Goal: find the share of Ge replaced by P at which the density of states near the Fermi level of GeSn (R-3m) reaches 0.216 states/eV per atom, within 0.007 states/eV per atom. Calculations with PBE+D3(BJ) in CP2K. Only 0, 7.14, 12.5 and 25 % are open for calculation.

At 7.14 % the result is 0.120 states/eV per atom. Result too low, direction unknown. At 0 %: 0.074 states/eV per atom. Drawing a line through the last two results gives about 22.0 %. At 25 % the result is 0.214 states/eV per atom. That meets the target of 0.216 states/eV per atom within tolerance. Search closed after three runs.